For KF (rock salt) I looked for the biaxial strain in the plane normal to [111] that gives a shortest interatomic distance of 2.670 Å, accepting a deviation of up to 0.002 Å. The calculations were done with PBEsol in the unnamed plane-wave code. I can run the calculation at -1.25, 0, +1.67 and +2.5 % and at no other setting.

Starting point: 0 %, with a result of 2.653 Å. It is known that stretching a crystal usually moves its atoms apart. The value I have is too low, so I stepped to +2.5 % on the appropriate side and obtained 2.677 Å. A straight line through the last two runs reaches the target at about +1.77 %. The nearest available setting is +1.67 %, which gives 2.669 Å. That is within tolerance, so I stopped there.

The complete run log, in order of execution, is as follows.

```
strain (%)  shortest distance (Å)
0                           2.653
2.5                         2.677
1.67                        2.669
```